The aim is to find the biaxial strain in the (001) plane at which CsY2AsC (P4mm) has a strain normal to the plane of -0.6 %, within 0.1 %. Each run is a PBE calculation in VASP. The search is limited to the settings -1, -0.5, +0.5 and +1 %, since runs are possible there and nowhere else.

The first run, at +0.5 %, gives -0.3 %. So far the result is too high. It is known that a crystal that is stretched in a plane usually gets thinner across it. This points to +1 % as the next setting, which gives -0.6 %. This is within the tolerance, and the search ends after two runs.